Target: a mean nearest-neighbour distance of 2.4429 Å for Si (Pm-3m), within 0.0030 Å. The setting varied is pressure, and each run uses LDA in SIESTA. The choice of setting is confined to 0, 2.5, 5 and 10 GPa.

Starting at 0 GPa gives 2.5056 Å. With the result too high and given that pressure usually brings the atoms closer together, the search moves to 5 GPa: 2.4718 Å. From the last two runs, a linear estimate places the target at roughly 9.3 GPa. The run at 10 GPa, the nearest setting, yields 2.4426 Å. The result is close enough to the target, and no further runs are needed.